Identifying crystals that contain aluminium with a target formation energy

The aim is to identify, from 14 crystals that contain aluminium, a crystal whose formation energy equals -1.0682 eV/atom with a tolerance of 0.1000 eV/atom. Candidates are calculated one after another with PW91 in SIESTA 5.4.2. For each candidate, the mean atomic mass is available in advance and is shown below.

| candidate | mean atomic mass (u) |
|---|---|
| AlCu2Ag (P3m1) | 65.49 |
| AlGaInN3 (P3m1) | 42.26 |
| AlCuO2 (R-3m) | 30.63 |
| TiTaAl4 (Amm2) | 56.12 |
| Al3CuPt (P3m1) | 67.91 |
| Al7Sb4P3 (R3m) | 54.92 |
| ScAlO3 (R32) | 23.99 |
| AlGaO3 (R3c) | 28.94 |
| AlGaB2N4 (P1) | 21.79 |
| AlP2 (P6/mmm) | 29.64 |
| Al4Ga2As5P (Cm) | 54.41 |
| Al2NiRu (P4/mmm) | 53.43 |
| AlNiCuPt (F-43m) | 86.08 |
| AlNiCuAg (F-43m) | 64.27 |

Previous results for crystals that contain aluminium reveal a positive correlation: those with a higher mean atomic mass mostly exhibit a higher formation energy. This informs the order of evaluation.

The first candidate, AlP2, gives a formation energy of 0.3512 eV/atom. With the value too high, a lower mean atomic mass is sought, and AlGaB2N4 (21.79 u) is selected. It returns -1.0195 eV/atom. The result agrees with -1.0682 eV/atom within the tolerance, so this crystal is the one sought.